Out of 11 films with (010) faces, we want one whose ionisation energy comes to 4.580 eV, with a tolerance of 0.040 eV. The ionisation energy is computed with PBE+D3(BJ) in CP2K, one candidate after another. Before running these calculations, we relaxed all structures with PBE.

For each candidate, the band gap is known from previous calculations:

| candidate | crystal structure | film | band gap (eV) |
|---|---|---|---|
| Ba3Zn2As4(010) | C2/m | 4.5 Å | 0.4 |
| MgSiN2(010) | Pna2_1 | 9.7 Å | 2.9 |
| SiO2(010) | Cc | 8.8 Å | 1.6 |
| Al3Ga2Sb5(010) | Cm | 8.8 Å | 0.8 |
| Al3SbAsP(010) | Imm2 | 4.1 Å | 1.4 |
| GaIn2AsP2(010) | Imm2 | 6.2 Å | 0.4 |
| Ga3AlAs4(010) | Cm | 8.1 Å | 1.4 |
| CdHg4TeSe4(010) | Imm2 | 9.0 Å | 0.6 |
| Mg3ZnO4(010) | C2/m | 7.6 Å | 1.2 |
| Mg2ZnO3(010) | Immm | 8.6 Å | 2.3 |
| AlGa2InP4(010) | Cm | 4.0 Å | 2.0 |

Earlier results for films with (010) faces show that those with a larger band gap mostly have a higher ionisation energy. We use this to guide the choice.

For Al3SbAsP(010), the first crystal we try, the result is 5.149 eV.

That is too high, so we move to a crystal with a smaller band gap: Mg3ZnO4(010), at 1.2 eV. It gives 4.591 eV.

Its value is close enough to 4.580 eV, which makes it the crystal we wanted. The search took two runs.